We look for the biaxial strain in the (0001) plane at which Ta2Nb2WC5 (R-3m) has an in-plane stress of −10.318 GPa. A deviation of up to 1.000 GPa is accepted. The calculations use PBEsol in Quantum ESPRESSO. The available settings are limited to -2, -1, +1 and +2 %.

At +2 %, the first run gives 11.659 GPa.

The current value is too high. From physics, more stretching needs more tensile stress. The search therefore moves to +1 %. This run gives 5.890 GPa.

By a linear estimate, the target lies at about −1.8 %. We take the nearest available setting, −2 %. The result is −12.860 GPa.

One result is above the target and one below, at −2 % and +1 %. The next run uses −1 %, a setting between them. The result is −6.214 GPa.

Between −2 % and −1 % the result passes the target of −10.318 GPa. Neither of these neighbouring settings lands within the tolerance. There is no further setting between them. The closest is −2 %, giving −12.860 GPa. Linear interpolation places the target at about −1.6 %.